### Finding the share of Cu replaced by Au that gives CoCu3 (Cmcm) a target maximum atomic spin moment

Which share of Cu replaced by Au brings the maximum atomic spin moment of CoCu3 (Cmcm) to 1.52 μB, within 0.01 μB? The answer is sought with PBEsol in VASP. Calculations are available only at the following settings: 0, 4.17, 8.33 and 16.67 %.

Starting at 8.33 %, the run gives 1.60 μB.

The result exceeds the target. A second run at 16.67 %, needed to find the direction, yields 1.65 μB.

The last step went the wrong way, so 4.17 %, on the other side, comes next. It gives 1.57 μB.

The direction was right, the step too small. A run at 0 %, further on, gives 1.52 μB.

After four runs, the setting 0 % gives 1.52 μB and meets the target of 1.52 μB.